Search for the strain along [11-20] under uniaxial stress that gives ZnCdTe2 (P3m1) a target minimum direct gap

The question is at which strain along [11-20] under uniaxial stress the minimum direct gap of ZnCdTe2 (P3m1) reaches 0.52 eV, within 0.01 eV. Calculations with PBE in Quantum ESPRESSO answer it. The set of accessible settings is limited to -3, -2, -1 and 0 %.

At 0 %, the first run gives 0.62 eV. Step one took the extreme setting. The value came out too high. This leaves settings on a single side. −2 % is chosen next. The result is 0.56 eV. Drawing a straight line through the last two runs puts the target at about −3.3 %. The run is made at −3 %, as close as possible. It gives 0.52 eV. This value is within the tolerance around the target of 0.52 eV. The search is complete after three runs.